Which of the sheets that contain arsenic has the ionisation energy we want

I looked for a crystal with an ionisation energy of 4.81 eV, within 0.05 eV, among 8 sheets that contain arsenic, working through them one at a time with PBE+D3(BJ) in GPAW. Each candidate's band gap was already available from earlier calculations, and the table below lists them.

| candidate | form | band gap (eV) |
|---|---|---|
| AsPO4 | 3 layers | 4.08 |
| Cd2AsI | single layer | 0.29 |
| BiAsN2F2 | 2 layers | 2.29 |
| Bi2SbAsTe5Se | single layer | 0.54 |
| As2Te3 | single layer | 0.65 |
| GeAsSe | single layer | 1.90 |
| GePbAs2 | 2 layers | 0.17 |
| BiAsTe2Se | single layer | 0.76 |

Since earlier results for sheets that contain arsenic show that a larger band gap mostly comes with a higher ionisation energy, I let this guide the choice.

My first choice was AsPO4, and its ionisation energy turned out to be 8.67 eV.

Being too high, the result pointed to a crystal with a smaller band gap. That was Cd2AsI, at 0.29 eV, with a result of 4.21 eV.

From a straight line through the last two results I estimated a band gap of about 0.80 eV, and BiAsTe2Se, at 0.76 eV, was the closest one still untried. Its result was 5.08 eV.

A linear estimate from the last two results gives a band gap of roughly 0.61 eV, so I took As2Te3, the nearest of those left at 0.65 eV, and got 4.70 eV.

The short answer is that we did not find it. Everything we have computed points to a band gap between 0.65 eV and 0.76 eV, and the rule guiding the search says the same, yet no remaining candidate sits in that interval. Across all four runs, the result that came closest was that of As2Te3, with 4.70 eV.